The question addressed here is what biaxial strain in the (001) plane gives CoNiPt (Imm2) a volume per atom of 12.24 Å³, allowing a deviation of 0.02 Å³. It is answered by calculations with EAM in LAMMPS 22 Jul 2025. The available settings are limited to -2, -1, 0, +1 and +2 %.

The first run, at 0 %, gives 12.00 Å³. The result up to this point is too low. Given that stretching a crystal usually gives it more volume, the setting +1 % is taken next, and it gives 12.11 Å³. According to a straight line through the last two values, the target should be met at roughly +2.2 %. The run at +2 %, the nearest setting available, gives 12.23 Å³. As this lies within the tolerance around the target value, 12.24 Å³, the search stops here after three runs.

The complete set of runs, in the order in which they were made, is given in the following table.

| strain (%) | volume per atom (Å³) |
|---|---|
| 0 | 12.00 |
| 1 | 12.11 |
| 2 | 12.23 |